Our question: at what strain along [110] under uniaxial stress does the density of ScHf4N5 (I4/m) reach 12.069 g/cm³, within 0.010 g/cm³? We answer it with PBE calculations in VASP 6.6.1. The available settings are -3, -2, -1 and 0 %. No values in between can be computed here.

Run one, at 0 %, gives 11.867 g/cm³. So far the value is too low. Since stretching a crystal usually lowers its density, the search moves to -1 %. That run gives 11.933 g/cm³. A linear estimate from the last two runs puts the target near -3.1 %. We take the closest setting we have, -3 %. The result is 12.068 g/cm³. The result lies within the tolerance. The search is over after three runs.